Goal: a mean nearest-neighbour distance of 2.87 Å, within 0.02 Å, among 12 crystals that contain mercury. The mean nearest-neighbour distance comes from PBE+D4 calculations in CP2K 2026.2, one candidate at a time. The following table gives the known mean atomic mass for every candidate.

```
candidate                  mean atomic mass (u)
CaHg5 (F-43m)                             173.8
CsHgF3 (cubic perovskite)                  78.1
HgTe (zinc blende)                        164.1
HgO (zinc blende)                         108.3
CdHgS2 (P-4m2)                             94.3
Zn3CdHgTe5 (Cm)                           114.7
Cd5HgTe4Se2 (P3m1)                        119.2
ZnHg3 (Fm-3m)                             166.8
KHgBr3 (R-3c)                              95.9
Cd3HgTe4 (Pm)                             131.0
Sr2Hg2TeC (P-6)                           119.3
CdHgTeS (Pmm2)                            118.2
```

The choice is guided by earlier results for crystals that contain mercury. In these, crystals with a higher mean atomic mass mostly also have a larger mean nearest-neighbour distance. Starting with CdHgS2, the mean nearest-neighbour distance is 2.55 Å. That is too low, so the next candidate should have a higher mean atomic mass: Cd3HgTe4, with 131.0 u. It gives 2.84 Å. The value falls short, so I move to HgTe, where the mean atomic mass is higher (164.1 u). It gives 2.85 Å. With this, the crystal that meets the target of 2.87 Å is found, and the search ends.